This brief records a search among 10 crystals that contain niobium for a transverse speed of sound of 4.340 km/s (tolerance 0.080 km/s). Each candidate is calculated in turn with VASP 6.6.1 at the r2SCAN level. Values of the volume per atom, known from earlier calculations, are listed for all candidates below.

| candidate | structure | volume per atom (Å³) |
|---|---|---|
| NbAl6W | Cmmm | 15.2 |
| BaSrNbAlO6 | F-43m | 12.3 |
| TaNbIn2O8 | P2 | 12.1 |
| NbFeBi | half-Heusler | 18.4 |
| Ta2NbC3 | P-3m1 | 11.2 |
| NbAl | Cmmm | 16.8 |
| TaNbBi2 | Imm2 | 23.0 |
| Nb4Co4SiGe3 | P-43m | 15.0 |
| NbSi2 | I4/mmm | 14.7 |
| NbSe | NiAs type | 17.8 |

The selection is guided by a trend seen in earlier results for crystals that contain niobium: those with a larger volume per atom tend to have a lower transverse speed of sound.

The search starts with Nb4Co4SiGe3, and the result is 3.764 km/s. The last value being too low, TaNbIn2O8 follows, with a smaller volume per atom of 12.1 Å³. It returns 3.174 km/s. For TaNbIn2O8, the result departs from the target despite the trend, which indicates that factors other than volume per atom play a part. The search goes on. Being too low, the last result points to a smaller volume per atom. Ta2NbC3, with 11.2 Å³, is calculated next and gives 4.299 km/s. This candidate satisfies the target within the tolerance, which completes the search after three runs.